The aim was to identify, among 9 crystals of space group I4mm that contain platinum, a crystal whose density equals 14.44 g/cm³ to within 0.30 g/cm³. Calculations at the EAM level were run with LAMMPS for one candidate at a time.

Known values of the mean atomic mass for the candidates are listed as follows.

| candidate | mean atomic mass (u) |
|---|---|
| CoPdPt | 120 |
| Fe2Co6Ni6PdPt | 70 |
| FeNi3Pt | 85 |
| Au3Pt3WMo | 182 |
| CoNiPt | 104 |
| Au6Pt6W3Mo | 187 |
| Au6Pt6WMo3 | 176 |
| AgAu5Pt6 | 189 |
| Fe2Co2Ni3Pt | 75 |

For crystals of space group I4mm that contain platinum, it was found earlier that the density is mostly higher where the mean atomic mass is higher. This trend is used in selecting candidates.

1. The first candidate was Au6Pt6W3Mo, for which a density of 18.67 g/cm³ was obtained.
2. A result above the target was obtained, so CoPdPt was selected, having a lower mean atomic mass of 120 u. The calculation gave 14.70 g/cm³.

This crystal meets the tolerance and is recorded as the result of the search, which required two runs.